The task is to find, among 12 films that contain lead, a crystal with an ionisation energy of 5.877 eV, within 0.100 eV. Candidates are calculated one after another with r2SCAN in the unnamed plane-wave code.

The following table gives the mean nearest-neighbour distance of the candidates, as obtained in earlier calculations.

```
candidate          crystal structure                    film  mean nearest-neighbour distance (Å)
RbPb2AsBr2(11-20)              P-6m2                   8.6 Å                               3.0232
SnPb2Se3(100)                   Immm                   8.5 Å                               2.7968
PbSO3(010)                    P2_1/m                   5.3 Å                               1.6953
SrPbCl4(11-20)                     –  8 Å, Pb at the surface                               2.9506
Ti3Pb2O8(110)                   C2/m                   5.3 Å                               1.9192
MoPbO4(001)                   I4_1/a                   9.0 Å                               1.9011
PbSe(110)                  rock salt                   8.6 Å                               2.8609
PbSe2(100)                    I4/mcm                  12.8 Å                               2.6214
Pb5Te3Se2(11-20)                R-3m                   6.7 Å                               2.9039
SnPb3O6(11-20)                   R-3                  11.9 Å                               2.1128
SnPb4Te2S3(010)                 I4mm                   9.3 Å                               2.8565
PbO2(010)                          –  15 Å, O at the surface                               2.1221
```

Since earlier results for films that contain lead show that a larger mean nearest-neighbour distance mostly comes with a lower ionisation energy, the candidates are chosen with this in mind. The first candidate is SnPb3O6(11-20), and its ionisation energy comes out as 5.452 eV. Since the value lies below the target, Ti3Pb2O8(110) follows, with its smaller mean nearest-neighbour distance of 1.9192 Å. It yields 5.845 eV. Since this is within the tolerance, this crystal is the one that was looked for.